Which of 13 point defects in crystals that contain selenium has a change in volume per atom of −1.279 %, within 0.200 %? The change in volume per atom is calculated with PBE+D3(BJ) in the unnamed code, one candidate at a time.

Below is the distance to the site's neighbours for each candidate, as found in earlier calculations.

```json
[
  {"candidate": "W4SeS7", "crystal structure": "P3m1", "defect": "As-doped, cell of 48 atoms", "mean distance to neighbours (Å)": 2.5539},
  {"candidate": "MoSe2", "crystal structure": "R3m", "defect": "As-doped, −0.75% biaxial strain in the (0001) plane, cell of 36 atoms", "mean distance to neighbours (Å)": 2.5350},
  {"candidate": "WSe2", "crystal structure": "P6_3/mmc", "defect": "Bi-doped, −0.5% biaxial strain in the (0001) plane, cell of 24 atoms", "mean distance to neighbours (Å)": 2.8681},
  {"candidate": "Mo4SeS7", "crystal structure": "Cm", "defect": "7.14% Cl", "mean distance to neighbours (Å)": 2.4888},
  {"candidate": "TiSnSe2S2", "crystal structure": "P3m1", "defect": "Sb-doped, cell of 24 atoms", "mean distance to neighbours (Å)": 2.6531},
  {"candidate": "GeSeS", "crystal structure": "P-3m1", "defect": "4.17% In", "mean distance to neighbours (Å)": 2.6857},
  {"candidate": "GaInTeSe", "crystal structure": "Cm", "defect": "Br-doped, cell of 32 atoms", "mean distance to neighbours (Å)": 2.7934},
  {"candidate": "NbWTeSe3", "crystal structure": "P3m1", "defect": "V-doped, cell of 24 atoms", "mean distance to neighbours (Å)": 2.6133},
  {"candidate": "WTeSe", "crystal structure": "P6_3mc", "defect": "Mo-doped, −1.5% biaxial strain in the (0001) plane, cell of 24 atoms", "mean distance to neighbours (Å)": 2.6189},
  {"candidate": "HfTaTeSe3", "crystal structure": "Pm", "defect": "12.5% Y", "mean distance to neighbours (Å)": 2.7774},
  {"candidate": "WSeS", "crystal structure": "Pm", "defect": "12.5% Bi", "mean distance to neighbours (Å)": 2.8618},
  {"candidate": "NbSnSeS3", "crystal structure": "P3m1", "defect": "W-doped, cell of 24 atoms", "mean distance to neighbours (Å)": 2.4908},
  {"candidate": "Ga2TeSe", "crystal structure": "R3m", "defect": "7.69% As, −0.5% biaxial strain in the (0001) plane", "mean distance to neighbours (Å)": 2.4680}
]
```

For point defects in crystals that contain selenium, earlier results link a larger distance to the site's neighbours to a larger change in volume per atom in most cases, which helps pick the next candidate.

First: HfTaTeSe3 with 12.5% Y. Result: 1.225 %. Above the target. As-doped W4SeS7 has a smaller distance to the site's neighbours, 2.5539 Å, and gives −0.305 %. The last result is too high. A smaller distance to the site's neighbours points to Ga2TeSe with 7.69% As (2.4680 Å), which gives −1.266 %. The result lies within the tolerance, so this is the crystal being sought.